The question is which thickness of a film with (10-10) faces brings the mean nearest-neighbour distance of InN (wurtzite) to 2.1351 Å, within 0.0030 Å. Calculations with PET-OMat-S in UPET 0.3.1 answer it. The available settings are limited to 6.2, 9.3, 12.4 and 15.5 Å.

Run 1 at 9.3 Å yields 2.1200 Å. Below target, direction not yet known. A second run at 12.4 Å yields 2.1361 Å. The run at 12.4 Å meets the target of 2.1351 Å with 2.1361 Å, after two runs.